**A target formation energy among crystals of space group I4mm**

Among 12 crystals of space group I4mm, the search looks for one with a formation energy of -2.11 eV/atom, within 0.08 eV/atom. Each candidate is calculated separately with PBE in VASP 6.6.1. For each candidate, the mean nearest-neighbour distance is already known from earlier calculations:

```
candidate    mean nearest-neighbour distance (Å)
AlAgPtRu2                                   2.64
LaNi2SiBi                                   2.54
TiTaWC3                                     2.14
SrTiCuO4                                    2.03
Ti2NiCu3W2                                  2.58
ScGaInSb3                                   2.90
TaNbS5                                      2.33
VWO5                                        1.83
Ge4PbTe3Se2                                 2.78
TaNbSe5                                     2.45
AlCuAg                                      2.62
TaNbO5                                      1.92
```

In crystals of space group I4mm, the formation energy is mostly higher when the mean nearest-neighbour distance is larger, as earlier results show. The search uses this trend to pick candidates.

1. The first candidate is AlAgPtRu2, with a formation energy of -0.03 eV/atom.
2. With the value too high, TaNbO5 follows, with a smaller mean nearest-neighbour distance of 1.92 Å. It yields -2.68 eV/atom.
3. The last two results define a straight line that meets the target at a mean nearest-neighbour distance of about 2.07 Å. The nearest remaining candidate, SrTiCuO4 at 2.03 Å, yields -2.04 eV/atom.

The result is close enough to the target, and the search stops at this crystal.